Strain along [001] under uniaxial stress required for a given uniaxial stress of NbNi3 (I4/mmm)

This entry determines the strain along [001] under uniaxial stress at which the uniaxial stress of NbNi3 (I4/mmm) reaches 4.39 GPa, within 0.40 GPa, using r2SCAN calculations in VASP. Calculations are available only at the following settings: -2, -1, +1 and +2 %.

The first run, at +1 %, gives 2.14 GPa. It is known that more stretching needs more tensile stress. With the current value too low, the next run uses +2 % and yields 4.31 GPa. That result meets the target of 4.39 GPa within the tolerance, so no further runs are needed.